# Search among crystals of space group Pm for a given Young's modulus

The question is which of 11 crystals of space group Pm has a Young's modulus of 113 GPa, within 5 GPa. The Young's modulus is calculated with PET-OMat-S+D3(BJ) in UPET, one candidate after the other.

Earlier calculations provide the mean nearest-neighbour distance for all candidates, as listed here.

```
candidate      mean nearest-neighbour distance (Å)
Bi3As5Te6                                    2.799
ScAlGa2N4                                    1.935
AlGaInAs3                                    2.485
WMoTe2Se2                                    2.593
GaIn3Se2S2                                   2.507
Al4Ga3InAs2P6                                2.376
Sb3As5Se12                                   2.539
Nb3Al3N8                                     1.903
TaNbAs2O10                                   1.848
HfPtSe2S2                                    2.483
HfSn3Se4S4                                   2.618
```

The search relies on a rule for crystals of space group Pm. From earlier results, those with a larger mean nearest-neighbour distance mostly show a lower Young's modulus.

Candidate 1 is ScAlGa2N4, with a result of 207 GPa. Too high. We pick a candidate with a larger mean nearest-neighbour distance, HfPtSe2S2 (2.483 Å). The result is 60 GPa. By a straight line through the last two points, the target lies at a mean nearest-neighbour distance near 2.285 Å. We pick Al4Ga3InAs2P6, with 2.376 Å. It gives 109 GPa. This crystal is the match. The search took three runs.